Problem: which of 16 crystals that contain tantalum has a maximum zone-centre phonon frequency without LO shift of 587.20 cm⁻¹, within 20.00 cm⁻¹? We calculate the maximum zone-centre phonon frequency without LO shift one candidate at a time, with PET-MAD-S 1.6 in UPET.

We already know the volume per atom for every candidate from earlier calculations. They are collected in the following table.

```
candidate   structure  volume per atom (Å³)
Sc2TaNbN4       P-6m2                10.755
TaRuN          P4/nmm                11.924
TaInS2       P6_3/mmc                20.903
ZrTaCo4Si4       Cmmm                12.929
Ta3Sb           Pm-3n                18.271
TaNbBiAs           Cm                20.033
TaWMoN3          P3m1                10.345
Ta6NbC7          R-3m                11.132
Ta8C5            R-3m                13.099
TaVSi            P3m1                15.636
TaMoC2           C2/m                10.781
TaW3Si6Ge2         Cm                14.002
HfTi2TaN4        Pmm2                10.246
TaNbRuC         P-6m2                13.825
Ta5NbN3            Cm                13.371
TaNb3As2N2         Cm                14.037
```

Earlier results for crystals that contain tantalum show a trend. Those with a larger volume per atom mostly have a lower maximum zone-centre phonon frequency without LO shift. We use this to guide the choice.

1. First we take Ta3Sb. Its maximum zone-centre phonon frequency without LO shift is 203.68 cm⁻¹.
2. We are below the target. We therefore move to a smaller volume per atom. The candidate HfTi2TaN4 has 10.246 Å³ and gives 695.82 cm⁻¹.
3. A straight line through the last two results puts the target at a volume per atom of about 12.017 Å³. Of the remaining crystals, TaRuN comes nearest, with 11.924 Å³. It gives 670.06 cm⁻¹.
4. This is too high. So we choose a crystal with a larger volume per atom: TaNbRuC, with 13.825 Å³. It gives 588.84 cm⁻¹.

The value matches the target within the tolerance. This crystal is the one sought, found after four runs.